Finding the pressure that gives WGe (rock salt) a target shortest interatomic distance

At what pressure does the shortest interatomic distance of WGe (rock salt) reach 2.565 Å, within 0.002 Å? We answer this with r2SCAN calculations in the unnamed code. Calculations can only be run at the following settings: -2, -1, 0, 0.9, 2.1, 4.5, 9, 15, 22.5 and 30 GPa.

At 0 GPa the result is 2.561 Å. The current value is too low. As pressure usually brings the atoms closer together, -2 GPa is the sensible next step, and it gives 2.570 Å. A straight line through the last two runs reaches the target at about -0.89 GPa. The nearest available setting is -1 GPa, which gives 2.566 Å. So -1 GPa is the answer, with 2.566 Å, found in three runs.

The runs described above are listed below in the order in which they were carried out.

```
pressure (GPa),shortest distance (Å)
0,2.561
-2,2.570
-1,2.566
```